Of 11 crystals that contain lithium, we looked for one with a maximum zone-centre phonon frequency without LO shift of 647.0 cm⁻¹ to within 40.0 cm⁻¹, calculating the maximum zone-centre phonon frequency without LO shift with PBEsol in VASP for one candidate at a time. From earlier calculations, the candidates had the following values of mean nearest-neighbour distance:

| candidate | structure | mean nearest-neighbour distance (Å) |
|---|---|---|
| CaLiAgS2 | I-4m2 | 2.7272 |
| Li5HfAs2N | P4/mmm | 2.2328 |
| LiTlC | half-Heusler | 2.3881 |
| LiIn2AgTe4 | I-4 | 2.7453 |
| Li3VTe3S | R3m | 2.3676 |
| NaLiS | P6_3/mmc | 2.5670 |
| LiHgC12 | P6/mmm | 1.6563 |
| Li4BrN | R-3m | 2.0994 |
| LiZrPt2 | Heusler | 2.7468 |
| LiZnC12 | P6/mmm | 1.6479 |
| Li3AlH6 | R-3 | 1.7844 |

The choice was guided by earlier results for crystals that contain lithium: a larger mean nearest-neighbour distance mostly went with a lower maximum zone-centre phonon frequency without LO shift.

1. The first candidate was Li3AlH6, with a maximum zone-centre phonon frequency without LO shift of 1615.0 cm⁻¹.
2. Too high: the next choice was NaLiS, whose mean nearest-neighbour distance was larger at 2.5670 Å. The result was 441.8 cm⁻¹.
3. A linear estimate from the last two results gave a mean nearest-neighbour distance of about 2.4301 Å. The closest remaining candidate was LiTlC (2.3881 Å), which gave 328.6 cm⁻¹.
4. The step to LiTlC led away from the target, against expectation, so the mean nearest-neighbour distance did not tell the whole story. The search continued. To bring the value up, we picked Li4BrN, with a smaller mean nearest-neighbour distance of 2.0994 Å, and obtained 628.7 cm⁻¹.

This crystal was the one sought, which ended the search.